We used UPET with PET-OMat-S+D3(BJ) to work out which share of As replaced by Sb gave AlTlAsP (P3m1) a volume per atom of 27.00 Å³, allowing 0.20 Å³ either way. Only the settings 0, 33.3, 66.7 and 100 % are admissible for the calculations.

The first run, at 33.3 %, gave 25.95 Å³.

That was too low, and from one run we could not tell which way to move, so we ran a second one at 100 %. It gave 28.29 Å³.

We drew a straight line through the last two points, which hit the target near 63 %. We ran at 66.7 %, the closest setting we had, and got 27.08 Å³.

That landed within the tolerance, which ended the search.